## Adjusting biaxial strain in the (001) plane to reach a chosen density in V6CN5 (P2/m)

This search looks for the biaxial strain in the (001) plane at which V6CN5 (P2/m) reaches a density of 6.391 g/cm³, within 0.010 g/cm³. I ran the calculations with PBEsol in Quantum ESPRESSO. I can only run calculations at the following settings: -1, 0, +1 and +2 %.

I started at 0 % and obtained 6.313 g/cm³. The value so far is too low. Since stretching a crystal usually lowers its density, I moved to −1 %, which gave 6.387 g/cm³. The result lies within the tolerance of the target, so no further runs are needed.